The question was at which pressure the density of AlInAs2 (P-4m2) reached 5.01 g/cm³, within 0.01 g/cm³. It was answered with PBEsol+D3 calculations in GPAW. Runs were available for 0, 0.5, 1 and 2 GPa, and only for these.

The search began at 0 GPa, which gave 4.87 g/cm³.
1 GPa was run next and gave 4.94 g/cm³. It lay on the side indicated by physics, since pressure raises the density and the value so far had been too low.
From the last two runs, a linear estimate placed the target near 2.00 GPa. Since 2 GPa was the closest available setting, it was used, giving 5.01 g/cm³.
This lay close enough to 5.01 g/cm³, and the search was ended after three runs.

The runs described above are listed below in the order in which they were carried out.

| pressure (GPa) | density (g/cm³) |
|---|---|
| 0 | 4.87 |
| 1 | 4.94 |
| 2 | 5.01 |